# Finding the pressure that gives BSbN2 (Pmmn) a target lattice parameter b

Question: at which pressure does the lattice parameter b of BSbN2 (Pmmn) reach 4.6973 Å, within 0.0030 Å? Calculations with rev-vdW-DF2 in VASP 6.6.1 answer it. Runs are available only at 0, 1.5, 3 and 4.5 GPa.

The first run is at 0 GPa. It gives 4.7427 Å. So far the value is too high. The search moves to 1.5 GPa because pressure usually shortens the lattice parameters. Result: 4.7228 Å. The last two runs, joined by a straight line, point to about 3.4 GPa. The closest available setting is 3 GPa, which gives 4.6982 Å. This is within the tolerance. The search ends.